Search for the biaxial strain in the (0001) plane that yields a target mean nearest-neighbour distance in Al2O3 (R-3c)

The biaxial strain in the (0001) plane at which the mean nearest-neighbour distance of Al2O3 (R-3c) reaches 1.8594 Å, within 0.0030 Å, is determined from SevenNet-0 calculations performed with SevenNet 0.13.0. Only the settings -3, -1.5, 0, +1.5 and +3 % were accessible to the calculations.

At 0 %, a value of 1.8740 Å is obtained. The current value was too high. Given that stretching a crystal usually moves its atoms apart, a run at -3 % was carried out, and 1.8445 Å was found. Linear estimation based on the last two runs gives a setting of about -1.5 %. The run at -1.5 %, the closest available, results in 1.8585 Å. The target of 1.8594 Å is thus met within the tolerance, and no further runs were required.